**The net spin moment per atom of crystals that contain niobium: locating a chosen value**

Among 12 crystals that contain niobium, the aim is to find one with a net spin moment per atom of 0.32 μB, within 0.03 μB, by calculating the net spin moment per atom with PBEsol in GPAW for one candidate after another.

Earlier calculations provide the mean nearest-neighbour distance for every candidate, as collected in the following table.

\begin{tabular}{lrr}
\hline
candidate & structure & mean nearest-neighbour distance (Å) \\
\hline
YNbFe4 & F-43m & 2.5911 \\
NbFe3 & Cu3Au type & 2.5690 \\
Hf2TiNbO8 & Pmmm & 2.0243 \\
NbMnTlCo & F-43m & 2.6789 \\
NbCrAs2Cl2 & P2/m & 2.4321 \\
NbCrN2 & P3m1 & 1.9067 \\
Nb2FeRu & P4/mmm & 2.6578 \\
NbMn2Al & Heusler & 2.5710 \\
Nb2CoO6 & P4\_2/mnm & 1.9836 \\
TiNb2VO8 & Pmmm & 1.9850 \\
NbCrS4 & Cmmm & 2.3278 \\
NbIr2MoSi2 & Pmc2\_1 & 2.4431 \\
\hline
\end{tabular}

Among crystals that contain niobium, a larger mean nearest-neighbour distance has mostly gone with a larger net spin moment per atom in earlier results, and this guides the search.

The first candidate is Nb2FeRu, and its net spin moment per atom comes out as 0.36 μB.

Too high a result calls for a smaller mean nearest-neighbour distance, and YNbFe4, with 2.5911 Å, gives 0.97 μB.

For YNbFe4, the result moved away from the target, against the rule of thumb, so the mean nearest-neighbour distance is evidently not all that counts. The search goes on. Since the result is too high, the next candidate has a smaller mean nearest-neighbour distance. This is NbCrN2, at 1.9067 Å, and it gives 0.32 μB.

The crystal thus meets the target within the tolerance, and the search ended.